One candidate at a time, PET-OMat-S calculations in UPET give the substitution energy of 16 point defects in crystals that contain aluminium, with the aim of reaching -3.1 eV within 0.3 eV.

The following table lists the change in volume per atom of each candidate, taken from earlier calculations.

| candidate | crystal structure | defect | change in volume (%) |
|---|---|---|---|
| TiTaAlC | P-3m1 | Si-doped, cell of 32 atoms | -0.8 |
| TiNb3Al2C2 | P3m1 | N-doped, cell of 32 atoms | -0.5 |
| TiAlCo2 | Heusler | Ge-doped, cell of 32 atoms | 0.2 |
| AlInP2 | R3m | Sn-doped, cell of 28 atoms | -0.2 |
| Al2Mo | Cmmm | Ga-doped, cell of 54 atoms | 0.1 |
| Al4GaN5 | R3m | Ge-doped, cell of 40 atoms | -0.5 |
| AlP | Imm2 | Ge-doped, +0.8% biaxial strain in the (110) plane, cell of 32 atoms | 0.7 |
| AlInCu2O4 | R-3m | Hg-doped, cell of 32 atoms | 1.1 |
| Al2Ga3InN6 | P-4m2 | Cd-doped, cell of 48 atoms | 0.3 |
| Al5Cd2 | I4/mmm | Ga-doped, cell of 35 atoms | -0.7 |
| TiTaAl4 | Amm2 | Ga-doped, cell of 36 atoms | 0.0 |
| Al7GaN8 | Cmmm | Pb-doped, cell of 32 atoms | 5.4 |
| AlN | wurtzite | As-doped, cell of 36 atoms | 4.8 |
| Al4CoNiRu2 | R-3m | Mo-doped, cell of 32 atoms | 1.1 |
| AlGa2InO6 | R3 | Ti-doped, cell of 40 atoms | -1.2 |
| Al2CdSe4 | I-4 | Ag-doped, cell of 35 atoms | 0.0 |

For point defects in crystals that contain aluminium, earlier results indicate that the change in volume per atom and the substitution energy tend to rise together: a larger change in volume per atom mostly means a higher substitution energy. The choice of candidates follows this. The first candidate is Ga-doped Al5Cd2, and its substitution energy comes out as -0.1 eV. This is too high, so a crystal with a smaller change in volume per atom is next: Ti-doped AlGa2InO6, whose change in volume per atom is -1.2 %. It gives -3.2 eV. The search ends here, as this crystal is the one that was looked for.